The task is to find which of 15 crystals that contain aluminium has an effective hole mass of 0.998 mₑ, within 0.030 mₑ. Single-candidate runs with GLLB-SC in GPAW 26.7.0 are used. Lattice parameters and atomic positions come from an earlier relaxation with PBEsol.

Table: band gap of the candidates, from earlier calculations.

```
candidate	structure	band gap (eV)
AlIn2AsP2	Imm2	2.06
Al2AsP	P3m1	2.94
AlGaAsP	P3m1	2.00
Al3GaSb4	P-43m	0.89
AlGa2InAs4	P-4m2	1.00
Al3BN4	C2/m	4.65
Al2GaIn3As3P3	Cm	1.97
GaAl3N4	C2/m	4.40
Al3InN4	P3m1	2.65
AlBAs2	R3m	0.90
Al6SbAs2P3	C2	1.83
InAlSb2	I-42d	1.30
Al5GaSb6	P3m1	1.03
Al3InP4	P-43m	2.96
AlP	zinc blende	2.77
```

Earlier results for crystals that contain aluminium show that those with a larger band gap mostly have a larger effective hole mass. This guides the choice of candidates.

The search begins with AlP, for which the calculated effective hole mass is 0.392 mₑ.

This is too low, so a crystal with a larger band gap is next: Al3BN4, with a band gap of 4.65 eV. It gives 1.009 mₑ.

With a deviation from 0.998 mₑ inside the tolerance, this crystal is the one sought.